## Working out the biaxial strain in the (11-20) plane needed for a given in-plane stress in SiGe3 (R3m)

We wanted to find the biaxial strain in the (11-20) plane at which SiGe3 (R3m) had an in-plane stress of 2.0 GPa, give or take 0.4 GPa. For that we ran PBEsol in GPAW. Only the settings -2.4, -1.2, +1.2 and +2.4 % are admissible for the calculations.

We started at -1.2 % and got -2.1 GPa. Since more stretching needs more tensile stress, and our value was too low, we went to +1.2 % next. It came out at 2.0 GPa. This result was close enough to the target of 2.0 GPa, and the search ended after two runs.